Which pressure brings the longitudinal speed of sound of TiSi2 (Fddd) to 8.60 km/s, give or take 0.04 km/s? Runs with PET-OMAD-S in UPET 0.3.1 settle it. The available runs cover 0, 4, 8 and 12 GPa and nothing in between.

At 0 GPa, the first calculation yields 8.10 km/s. With the first run at an extreme setting already falling short, the search can move in one direction only. It continues with 8 GPa and obtains 8.62 km/s. The value meets the target of 8.60 km/s within the tolerance. The search is complete after two runs.